The lattice parameter a of crystals of the Cu3Au type: a search for a wanted value

We now ask which of 15 crystals of the Cu3Au type has a lattice parameter a of 4.30 Å, within 0.05 Å. The lattice parameter a is calculated with TPSS in VASP, one candidate at a time.

Below, the candidates are listed with their mean atomic mass, which we know beforehand.

```
candidate	mean atomic mass (u)
MnZn3	62.8
TiNi3	56.0
FeCo3	58.2
TiCu3	59.6
ZnAg3	97.2
TiAg3	92.9
TiAl3	32.2
Ag3Pb	132.7
Ag3Ir	129.0
AgIr3	171.1
AgPb3	182.4
ZnHg3	166.8
Al3Ag	47.2
MgPb3	161.5
NbMo3	95.2
```

Earlier results for crystals of the Cu3Au type show that those with a higher mean atomic mass mostly have a larger lattice parameter a. We use this to guide the choice of candidates.

The first candidate is TiAl3, and its lattice parameter a comes out as 3.96 Å.

Since the value is too low, the next candidate should have a higher mean atomic mass. We take MnZn3, with 62.8 u, which gives 3.75 Å.

This result for MnZn3 lies further from the target, which the rule of thumb did not predict. So the mean atomic mass is only part of the picture, and we carry on. We are below the target, and a crystal with a higher mean atomic mass comes next: Ag3Pb, at 132.7 u. Its result is 4.29 Å.

Since this falls within the tolerance, this crystal is the answer, found after three runs.